Searching crystals of space group I4/mcm that contain boron for a wanted density

Our aim was to find a candidate among 10 crystals of space group I4/mcm that contain boron with a density within 0.300 g/cm³ of 6.644 g/cm³. The calculations were done one crystal at a time in SevenNet 0.13.0 with SevenNet-l3i5. The table below lists the mean atomic mass of each candidate, which we already know.

```
candidate,mean atomic mass (u)
Re2B,127.74
Fe2B,40.83
Ni2B,42.73
Nb5SiB2,64.28
Mo2B,67.57
Ta2B,124.24
Cr2B,38.27
Fe5SiB2,41.12
Co2B,42.89
W5SiB2,121.11
```

Among crystals of space group I4/mcm that contain boron, earlier results show that a higher density is mostly found where the mean atomic mass is higher. This guided our choice.

1. We started with Fe2B, which gives 7.513 g/cm³.
2. Since this is too high, the next candidate should have a lower mean atomic mass. We chose Cr2B (38.27 u) and got 6.746 g/cm³.

This matches 6.644 g/cm³ within the tolerance, so the search is over.